This section searches 10 crystals that contain aluminium for a crystal with a Young's modulus of 59 GPa, allowing a deviation of 5 GPa. Calculations with MACE-MPA-0 in MACE 0.3.16 are carried out for one candidate after another. The table below lists the volume per atom of each candidate, taken from earlier calculations.

\begin{tabular}{lrr}
\hline
candidate & structure & volume per atom (Å³) \\
\hline
Zr4Al3Ga & Pmmm & 19.181 \\
Sc3Ta3Al2N2 & Amm2 & 15.812 \\
Ba10Al10InPb & Pmm2 & 32.855 \\
Al3In3P4N2 & P3m1 & 19.788 \\
Zn2AlNi3 & P4/mmm & 12.116 \\
LuAl3 & P6\_3/mmc & 18.692 \\
Al4SbAs2P & Pmm2 & 23.988 \\
AlGaInSb3 & P-4m2 & 31.806 \\
Al3Cu3AgPt5 & P2/m & 14.278 \\
Al4GaCuO8 & F-43m & 9.729 \\
\hline
\end{tabular}

For crystals that contain aluminium, earlier results show a general trend: where the volume per atom is larger, the Young's modulus is mostly lower. This trend guides the choice.

1. The calculation for Zr4Al3Ga, the first candidate, gives 143 GPa.
2. The result lies above the target, so the search turns to AlGaInSb3, whose volume per atom of 31.806 Å³ is larger. Its calculated value is 58 GPa.

Since this result is within the tolerance of the target value, the search among the candidates is complete.